**Finding the biaxial strain in the (010) plane at which SiGe (Cm) reaches a given mean nearest-neighbour distance**

I looked for the biaxial strain in the (010) plane at which the mean nearest-neighbour distance of SiGe (Cm) comes to 2.4532 Å, within 0.0020 Å, using GFN1-xTB in tblite 0.8.0. We can only run the calculations at -1.6, -0.8, 0, +0.8 and +1.6 %.

Run one, at 0 %: 2.4449 Å.
The value so far is too low. Since stretching a crystal usually moves its atoms apart, the next run was +1.6 %, which gave 2.4635 Å.
A straight line through the last two runs reaches the target at about +0.71 %. The nearest available setting is +0.8 %, which gives 2.4543 Å.
That is close enough to 2.4532 Å, so no further runs are needed.